### Locating a prescribed longitudinal speed of sound within a set of crystals of space group R3

Which of 12 crystals of space group R3 has a longitudinal speed of sound of 9.613 km/s, within 0.100 km/s? Calculations with SevenNet-l3i5 in SevenNet are run for one candidate at a time. For each candidate, earlier calculations provide the mean nearest-neighbour distance. They are summarised below.

<table>
<tr><th>candidate</th><th>mean nearest-neighbour distance (Å)</th></tr>
<tr><td>TaNbAg2O6</td><td>2.042</td></tr>
<tr><td>Ru8Si7Ge</td><td>2.401</td></tr>
<tr><td>TiAl9Ni2Pt3</td><td>2.520</td></tr>
<tr><td>Na2TaNbO6</td><td>2.034</td></tr>
<tr><td>Ga2InBiO6</td><td>2.045</td></tr>
<tr><td>Al5GaN6</td><td>1.905</td></tr>
<tr><td>AlBi3O6</td><td>2.083</td></tr>
<tr><td>MgZnSn2O6</td><td>2.061</td></tr>
<tr><td>Co3PdSi4</td><td>2.342</td></tr>
<tr><td>YAlIn2O6</td><td>2.027</td></tr>
<tr><td>Sc2AlInO6</td><td>2.000</td></tr>
<tr><td>LaLuYScO6</td><td>2.185</td></tr>
</table>

Among crystals of space group R3, a larger mean nearest-neighbour distance mostly goes with a smaller value of the longitudinal speed of sound, according to earlier results. The search uses this relation. The search starts with AlBi3O6, which gives 3.631 km/s. Since the result is too low, a candidate with a smaller mean nearest-neighbour distance is chosen. Al5GaN6 has a mean nearest-neighbour distance of 1.905 Å and gives 9.586 km/s. It meets the target of 9.613 km/s within the tolerance. The search ends after two runs.